### Screening crystals that contain silicon for a chosen minimum direct gap

Among 13 crystals that contain silicon, find one with a minimum direct gap of 6.16 eV (tolerance 0.30 eV). Calculations: PBE0@PBE in GPAW 26.7.0, one candidate per run. Geometries come from an earlier relaxation with PBE. For all candidates the mean atomic mass is known already:

```
candidate,mean atomic mass (u)
SiO2 (P2_13),20.03
Si13Ge3 (Pm),36.44
SiGeS4 (I-4),38.16
Si5GeN8 (Pm),23.22
Si2CO6 (C2),18.24
SiC5N8 (I-4),14.30
Si3GeSn2N8 (Pm),36.17
SiC (wurtzite),20.05
SiO2 (P3_121),20.03
Si7Sn (P-43m),39.41
SiAs2O5 (Cmc2_1),32.24
ZrSiSnO6 (P2),37.11
Si3CO8 (Fmm2),18.69
```

Going by past results for crystals that contain silicon, those with a higher mean atomic mass mostly show a smaller minimum direct gap, and the candidate is chosen accordingly.

I started with SiO2 (P2_13). Its minimum direct gap comes out as 8.17 eV. Above the target. A higher mean atomic mass is tried with Si5GeN8 (23.22 u), which gives 6.35 eV. So this one matches 6.16 eV, and the search ends here.